The question was which of 12 crystals of space group Pm-3m that contain hydrogen has a volume per atom of 42.7 Å³, to within 0.5 Å³. I calculated the volume per atom for one candidate at a time with PBE in VASP.

We already have the mean atomic mass for all of them, as listed here.

```
candidate	mean atomic mass (u)
TiH6	7.70
Li3H2	4.57
ErH4	34.26
Ta3H8	50.08
Al3Sn2H3	40.17
Ta2H3	72.98
Cu2H3	26.02
Ta4H3	103.83
La4H	111.33
Na4HF3	18.75
ZrH6	13.90
Os3H8	52.61
```

Earlier results for crystals of space group Pm-3m that contain hydrogen show that those with a higher mean atomic mass mostly have a larger volume per atom, and I used that to guide the choice. Ta2H3 was calculated first and gave a volume per atom of 9.1 Å³. The value falls short, which calls for a higher mean atomic mass. La4H, with 111.33 u, gave 42.7 Å³. This crystal fits the target, so no further candidates needed checking.